Here we ask which of 12 crystals of space group R3 that contain oxygen comes within 2.0 GPa of an elastic constant C44 of 35.4 GPa. Calculations with SevenNet-0 in SevenNet are run for one candidate after another. Earlier calculations provide the formation energy of every candidate, as listed here.

```json
[
  {"candidate": "Y2AlInO6", "formation energy (eV/atom)": -2.89},
  {"candidate": "Sc2Al3GaIn2O12", "formation energy (eV/atom)": -2.61},
  {"candidate": "YScAl2O6", "formation energy (eV/atom)": -3.28},
  {"candidate": "Al3InO6", "formation energy (eV/atom)": -2.62},
  {"candidate": "ScAl2RuO6", "formation energy (eV/atom)": -2.52},
  {"candidate": "ScTiAl2O6", "formation energy (eV/atom)": -3.06},
  {"candidate": "GaInSn2O6", "formation energy (eV/atom)": -1.49},
  {"candidate": "GaCuSn2O6", "formation energy (eV/atom)": -1.41},
  {"candidate": "In3SbO6", "formation energy (eV/atom)": -1.47},
  {"candidate": "HfZn2SiO6", "formation energy (eV/atom)": -2.36},
  {"candidate": "ScAlBi2O6", "formation energy (eV/atom)": -2.26},
  {"candidate": "Sc2SnPbO6", "formation energy (eV/atom)": -2.46}
]
```

When choosing among crystals of space group R3 that contain oxygen, it helps that a higher formation energy has mostly gone with a lower elastic constant C44 in earlier results for such crystals. We let this guide the search.

We begin with HfZn2SiO6, which gives 92.8 GPa.

We are too high, which points to a crystal with a higher formation energy. With -1.41 eV/atom, GaCuSn2O6 fits, and it gives 35.6 GPa.

This is the crystal we were looking for.